The search covers 10 crystals of space group Pmmm and seeks a volume per atom of 28.6 Å³, within 0.9 Å³, using PBE in the unnamed plane-wave code for one candidate after another.

Each candidate comes with a known mean atomic mass, given below.

| candidate | mean atomic mass (u) |
|---|---|
| ZrB2 | 37.6 |
| B | 10.8 |
| AlCu3 | 54.4 |
| NaB4 | 13.2 |
| Se | 79.0 |
| SrC4 | 27.1 |
| TiMo3Ge8 | 76.4 |
| Sc2GeSe | 60.4 |
| BaBr | 108.6 |
| TiC2 | 24.0 |

In earlier results for crystals of space group Pmmm, the volume per atom is mostly larger when the mean atomic mass is higher. The candidates are chosen with this in mind.

Starting with SrC4, the search obtains 11.0 Å³. Too low. A candidate with a higher mean atomic mass follows, namely TiMo3Ge8 at 76.4 u, and yields 15.6 Å³. The result falls short of the target. The search moves to a higher mean atomic mass and takes BaBr (108.6 u), which gives 48.7 Å³. A linear estimate from the last two results places the target near a mean atomic mass of 89.0 u. The closest candidate left is Se, at 79.0 u, which yields 28.7 Å³. Se meets the target with 28.7 Å³, after four runs.